Which of 10 crystals of space group R3 that contain oxygen has a minimum direct gap of 3.34 eV, within 0.10 eV? We calculate the minimum direct gap for one candidate at a time, with PBE in GPAW. Before these calculations, all structures had been relaxed with LDA.

For guidance, the table gives the mean atomic mass of every candidate, already known.

<table>
<tr><th>candidate</th><th>mean atomic mass (u)</th></tr>
<tr><td>Li7TaO6</td><td>23.25</td></tr>
<tr><td>Sc3GaO6</td><td>30.06</td></tr>
<tr><td>Na2TaNbO6</td><td>41.58</td></tr>
<tr><td>Sc2TiGeO6</td><td>30.64</td></tr>
<tr><td>Li2NbBiO6</td><td>41.18</td></tr>
<tr><td>Sc2TiZnO6</td><td>29.92</td></tr>
<tr><td>Al2GaInO6</td><td>33.45</td></tr>
<tr><td>AlIn3O6</td><td>46.74</td></tr>
<tr><td>Ga3InO6</td><td>42.00</td></tr>
<tr><td>Al3GaO6</td><td>24.67</td></tr>
</table>

In earlier results for crystals of space group R3 that contain oxygen, the minimum direct gap is mostly smaller where the mean atomic mass is higher. This is used to pick candidates.

Sc3GaO6 comes first and gives 4.56 eV. This is too high, so next is a crystal with a higher mean atomic mass: Li2NbBiO6, with 41.18 u. It gives 1.80 eV. A straight line through the last two results puts the target at a mean atomic mass of about 34.98 u. Of the remaining candidates, Al2GaInO6 comes nearest (33.45 u) and gives 3.40 eV. With the target, 3.34 eV, met, this is the crystal sought. The search ends after three runs.